Finding the biaxial strain in the (001) plane that gives Y2ScInN4 (P2/m) the wanted volume per atom

The goal is a volume per atom of 12.92 Å³ for Y2ScInN4 (P2/m), within 0.02 Å³. We change the biaxial strain in the (001) plane and calculate the volume per atom with PBEsol, using Quantum ESPRESSO. You can run the calculation at -2.4, -1.6, -0.8 and 0 %, but at no other setting.

Run 1 is at 0 %. We get 13.07 Å³. So far the result is too high. We use a known fact here: stretching a crystal usually gives it more volume. This points to −1.6 %, which gives 12.76 Å³. A straight line through the last two runs reaches the target at about −0.77 %. The nearest available setting is −0.8 %. It gives 12.92 Å³. This is within the tolerance, so the search ends.